Finding a crystal with a chosen Debye temperature among crystals that contain aluminium

Which of 11 crystals that contain aluminium had a Debye temperature of 456.90 K, within 20.00 K? To find out, we calculated the Debye temperature of one candidate at a time, using r2SCAN in VASP. Earlier calculations had given us the volume per atom for each candidate. The table below lists them.

```
candidate	volume per atom (Å³)
ScAlGaN3 (P3m1)	9.71
Sr2NbAlO6 (Fm-3m)	11.82
Al4Sb3P (Pmm2)	26.99
AlMo3 (Fm-3m)	15.34
Al10WMo (P312)	15.08
AlCdAgHgTe4 (I-4)	32.99
Y3AlP4 (Pm-3m)	21.82
Al2NiRu (Heusler)	12.51
Al2InSb3 (P3m1)	31.34
AlGa2SbP2 (P3m1)	23.02
LaAlHg2 (Heusler)	24.44
```

We used a trend seen in earlier results for crystals that contain aluminium: those with a larger volume per atom mostly had a lower Debye temperature. This guided which candidate we picked.

The first candidate was AlGa2SbP2, and its Debye temperature came out as 383.47 K.

We were below the target. Following the rule of thumb, we tried Y3AlP4, whose volume per atom of 21.82 Å³ is smaller. The result was 445.82 K.

Since this matched the target of 456.90 K closely enough, we had found the crystal we wanted.